The task is to find, among 10 films with (11-20) faces that contain yttrium, one whose surface energy is 0.604 J/m², within 0.020 J/m². I calculate candidates one by one with SevenNet-0 in SevenNet. We already have the mean nearest-neighbour distance for every candidate from earlier calculations. They are:

```json
[
  {"candidate": "LaY(11-20)", "crystal structure": "P3m1", "film": "3.7 Å", "mean nearest-neighbour distance (Å)": 3.56},
  {"candidate": "YAuGe(11-20)", "crystal structure": "P6_3mc", "film": "4.5 Å", "mean nearest-neighbour distance (Å)": 2.80},
  {"candidate": "LaYO3(11-20)", "crystal structure": "P3m1", "film": "5.7 Å", "mean nearest-neighbour distance (Å)": 2.23},
  {"candidate": "YAlN2(11-20)", "crystal structure": "R3m", "film": "5.1 Å", "mean nearest-neighbour distance (Å)": 1.95},
  {"candidate": "LiYGa4(11-20)", "crystal structure": "P-6m2", "film": "6.5 Å", "mean nearest-neighbour distance (Å)": 2.72},
  {"candidate": "Y2ScAlN4(11-20)", "crystal structure": "R-3m", "film": "8.2 Å", "mean nearest-neighbour distance (Å)": 2.13},
  {"candidate": "YAlO3(11-20)", "crystal structure": "R-3c", "film": "7.9 Å", "mean nearest-neighbour distance (Å)": 1.95},
  {"candidate": "YAl2Si2(11-20)", "crystal structure": "P-3m1", "film": "4.2 Å", "mean nearest-neighbour distance (Å)": 2.60},
  {"candidate": "YTlS2(11-20)", "crystal structure": "R-3m", "film": "7.9 Å", "mean nearest-neighbour distance (Å)": 2.75},
  {"candidate": "LuYO3(11-20)", "crystal structure": "P3m1", "film": "3.6 Å", "mean nearest-neighbour distance (Å)": 2.09}
]
```

Earlier results for films with (11-20) faces that contain yttrium show that those with a larger mean nearest-neighbour distance mostly have a lower surface energy, and I use that to guide the choice.

First comes YAuGe(11-20). Its surface energy is 1.058 J/m². Since the result lies above the target, I pick LaY(11-20), whose mean nearest-neighbour distance is larger at 3.56 Å. It gives 0.617 J/m². This lies within the tolerance, so the search ends with this crystal after two runs.